The aim is to find the biaxial strain in the (001) plane at which SiGe6Sn (Cm) has an in-plane stress of 1.559 GPa, to within 0.300 GPa. I use GFN1-xTB in tblite. The settings I can compute are limited to -3, -1.5, +1.5 and +3 %.

The first run, at -3 %, gives -3.377 GPa.
The value so far is too low. Since more stretching needs more tensile stress, I moved to +1.5 %, which gives 1.492 GPa.
That is within the tolerance, so the search ends here.